Here we search for the thickness of a film with (11-20) faces that gives ZnCdO2 (R3m) a surface energy of 1.049 J/m², within 0.005 J/m², using PBE+D3(BJ) in SIESTA. Keep in mind that runs can be done at 5, 6.7, 8.4 and 10.1 Å and nowhere in between.

A first run at 6.7 Å gives 1.074 J/m². The value is too high. With only one run we cannot yet tell which direction lowers it, so a second run follows at 5 Å: 1.142 J/m². Wrong direction. Going to the other side, at 10.1 Å, gives 1.048 J/m². That is close enough to the target of 1.049 J/m², and we are done after three runs.